The aim was to identify which of 9 crystals that contain antimony had a maximum zone-centre phonon frequency without LO shift of 992 cm⁻¹ within 20 cm⁻¹. Candidates were calculated one after the other with PET-MAD-S 1.6 in UPET. For each candidate, the volume per atom had been obtained in earlier calculations. These values are shown below.

```
candidate,structure,volume per atom (Å³)
GaIn2Sb2P,C2/m,25.98
In5SbAs2P2,I-4m2,28.51
SrLi2CdSb2,Pmc2_1,26.44
Al2GaBSb4,P3m1,26.43
Pb2SbBr,P4/mmm,33.25
Al6SbN5,P3m1,12.97
Rb2Mg2SbP,P4mm,30.16
Si3Sb4,I-43d,27.72
Ta3SbO10,Pmm2,13.76
```

Candidates were chosen according to earlier findings for crystals that contain antimony, in which a larger volume per atom mostly accompanied a lower maximum zone-centre phonon frequency without LO shift.

The calculation for Rb2Mg2SbP, the first candidate, yielded 296 cm⁻¹.

As the result was too low, Ta3SbO10 followed, with a smaller volume per atom of 13.76 Å³. It gave 981 cm⁻¹.

The result met the target of 992 cm⁻¹ within the tolerance, and this crystal was taken as the one sought.